With PBE+D3(BJ) in GPAW, 13 tungsten vacancies in crystals that contain sulfur are calculated one at a time until a defect formation energy within 0.04 eV of 5.91 eV is found. The table below lists the outward shift of the neighbours of each candidate, taken from earlier calculations.

```json
[
  {"candidate": "WMoSeS3", "crystal structure": "P3m1", "defect": "W vacancy (site 1 of 2), cell of 35 atoms", "mean outward shift of neighbours (Å)": 0.031},
  {"candidate": "W4TeS7", "crystal structure": "P3m1", "defect": "W vacancy (site 3 of 4), cell of 35 atoms", "mean outward shift of neighbours (Å)": 0.001},
  {"candidate": "TaWS4", "crystal structure": "P-6m2", "defect": "W vacancy, cell of 23 atoms", "mean outward shift of neighbours (Å)": 0.036},
  {"candidate": "W2SeS3", "crystal structure": "P3m1", "defect": "W vacancy (next to 3 S and 3 Se), cell of 23 atoms", "mean outward shift of neighbours (Å)": -0.041},
  {"candidate": "TaNbW2S8", "crystal structure": "Imm2", "defect": "W vacancy, cell of 23 atoms", "mean outward shift of neighbours (Å)": 0.028},
  {"candidate": "W2TeS3", "crystal structure": "Imm2", "defect": "W vacancy (site 3 of 3), cell of 23 atoms", "mean outward shift of neighbours (Å)": 0.020},
  {"candidate": "TaW3SeS7", "crystal structure": "P3m1", "defect": "W vacancy (site 2 of 3), cell of 35 atoms", "mean outward shift of neighbours (Å)": 0.011},
  {"candidate": "NbW3Se3S5", "crystal structure": "Cm", "defect": "W vacancy (next to 5 S and 1 Se), cell of 23 atoms", "mean outward shift of neighbours (Å)": 0.019},
  {"candidate": "W4Se5S3", "crystal structure": "P3m1", "defect": "W vacancy (site 2 of 4), cell of 35 atoms", "mean outward shift of neighbours (Å)": -0.013},
  {"candidate": "W4Se3S5", "crystal structure": "Pm", "defect": "W vacancy (site 2 of 4), cell of 23 atoms", "mean outward shift of neighbours (Å)": -0.034},
  {"candidate": "NbWS4", "crystal structure": "P-6m2", "defect": "W vacancy, cell of 23 atoms", "mean outward shift of neighbours (Å)": 0.037},
  {"candidate": "WMoS4", "crystal structure": "P-6m2", "defect": "W vacancy, +3% biaxial strain in the (0001) plane, cell of 23 atoms", "mean outward shift of neighbours (Å)": 0.038},
  {"candidate": "TaW2MoS8", "crystal structure": "P-6m2", "defect": "W vacancy, cell of 35 atoms", "mean outward shift of neighbours (Å)": 0.043}
]
```

Within tungsten vacancies in crystals that contain sulfur, the outward shift of the neighbours and the defect formation energy have so far tended to rise together, those with a larger outward shift of the neighbours mostly having a higher defect formation energy. This informs the selection.

The calculation of the W vacancy in TaNbW2S8, as first candidate, yields 6.04 eV. Too high. Moving to a smaller outward shift of the neighbours, the search takes the W vacancy in W2TeS3, whose outward shift of the neighbours is 0.020 Å, and obtains 6.07 eV. For the W vacancy in W2TeS3 the value moved in the wrong direction. The outward shift of the neighbours is thus not the only factor, and further candidates are calculated. Since the value lies above the target, the W vacancy in TaW3SeS7 is chosen for its smaller outward shift of the neighbours of 0.011 Å. Its result is 5.91 eV. This crystal is therefore the one sought, and no further candidates are examined.